Among 11 iron-doped crystals, the one with a substitution energy of 2.0 eV, within 0.1 eV, is sought. The substitution energy is calculated with MACE-MPA-0+D3(BJ) in MACE 0.3.16 for one candidate at a time. Below, each candidate is listed with its distance to the site's neighbours from earlier calculations.

```
candidate,crystal structure,defect,mean distance to neighbours (Å)
Mo2SeS3,P-6m2,"Fe-doped, cell of 36 atoms",2.3528
Ga3In2As4P,R3m,"Fe-doped, cell of 30 atoms",2.3915
WMo2S6,Cm,"Fe-doped, cell of 27 atoms",2.2770
Ga3AlAs4,Pm,"Fe-doped, cell of 32 atoms",2.3791
Ga3Te2Se,C2/m,"Fe-doped, cell of 36 atoms",2.4851
Al2Ru,Fddd,"Fe-doped, cell of 48 atoms",2.5929
WMoSe2S2,P-3m1,"Fe-doped, cell of 36 atoms",2.3640
Al2Ga3As5,R3m,"Fe-doped, cell of 30 atoms",2.3739
Mo4Te3Se2S3,P3m1,"Fe-doped, cell of 36 atoms",2.5000
W2Mo2Se5S3,P3m1,"Fe-doped, cell of 36 atoms",2.3595
WMo3S8,Pmm2,"Fe-doped, cell of 24 atoms",2.2845
```

Among iron-doped crystals, earlier results show that the substitution energy is mostly lower where the distance to the site's neighbours is larger. The candidates are chosen with this in mind.

The calculation of Fe-doped Ga3In2As4P is carried out first and gives 1.4 eV. The last result falls short of the target. A candidate with a smaller distance to the site's neighbours is therefore calculated: Fe-doped WMo3S8 (2.2845 Å), which yields 2.3 eV. Drawing a straight line through the last two points, the target should sit near a distance to the site's neighbours of 2.3202 Å. Fe-doped Mo2SeS3 is nearest among those left, with 2.3528 Å, and comes out at 2.1 eV. The search ends here, since this crystal reaches the target of 2.0 eV within the tolerance after three runs.